This search determines the pressure that gives CdTe (wurtzite) a volume per atom of 32.13 Å³ within 0.20 Å³. Each run is an r2SCAN calculation in VASP. No runs can be made at settings other than 0, 1.5, 3, 4.5 and 6 GPa.

The initial run is at 1.5 GPa. It gives 34.11 Å³.

The value so far is too high. Since pressure lowers the volume per atom, the next setting is 4.5 GPa, which gives 32.24 Å³.

The run at 4.5 GPa gives 32.24 Å³, which meets the target of 32.13 Å³ after two runs.